## Effective electron mass across crystals of space group P-3m1: searching for a target value

To find which of 11 crystals of space group P-3m1 has an effective electron mass of 0.486 mₑ within 0.010 mₑ, I calculated the effective electron mass for one candidate at a time with PW91 in FLEUR. The crystal structures were relaxed beforehand with PBE, not with the method used for these values.

From earlier calculations we already know the minimum direct gap of each candidate:

| candidate | minimum direct gap (eV) |
|---|---|
| AlGaCu2O4 | 1.94 |
| Lu3C2I | 0.41 |
| Y3C2I | 0.35 |
| Ba2NF | 1.66 |
| YIn2N3 | 0.79 |
| GaInCu2O4 | 0.85 |
| AlInCu2O4 | 1.21 |
| ScGaCu2O4 | 1.35 |
| Sc3C2I | 0.65 |
| ScInCu2O4 | 0.97 |
| YGa2N3 | 1.38 |

Looking at earlier results for crystals of space group P-3m1, the ones with a larger minimum direct gap mostly show a larger effective electron mass, so the minimum direct gap serves as a guide in the choice. I started with AlInCu2O4, which gives 0.515 mₑ. The result is above the target, so I moved to a crystal with a smaller minimum direct gap, namely ScInCu2O4 (0.97 eV). That gives 0.485 mₑ. So this crystal is the one, found after two runs.